The question here is which of 15 crystals of space group Immm reaches a density of 12.720 g/cm³, give or take 0.200 g/cm³. We calculated the density one candidate at a time, using PBEsol in the unnamed plane-wave code.

For every candidate the mean atomic mass is already known, and we list it here.

| candidate | mean atomic mass (u) |
|---|---|
| NbPSe | 67.62 |
| Ba3LaBi2 | 161.48 |
| Hf2TiO6 | 55.65 |
| HfSi3O8 | 32.56 |
| Ag4Pt | 125.31 |
| Ni2Mo | 71.11 |
| InAgAu2Sn2 | 142.34 |
| Hf2TiS6 | 66.36 |
| Zr4NbO10 | 41.19 |
| Hf2TiSe6 | 97.63 |
| Ge3SnO8 | 38.72 |
| Mg2NiO3 | 25.88 |
| CoIr2Si6 | 67.99 |
| Ge3Se2S | 67.98 |
| HfSi2 | 78.22 |

Our choice was guided by earlier results for crystals of space group Immm, where those with a higher mean atomic mass mostly also have a higher density.

For Hf2TiO6, our first candidate, we get a density of 9.080 g/cm³.

Since this is too low, the next candidate should have a higher mean atomic mass. We chose Ag4Pt (125.31 u) and got 12.836 g/cm³.

Since this is within the tolerance of the target, we can stop here.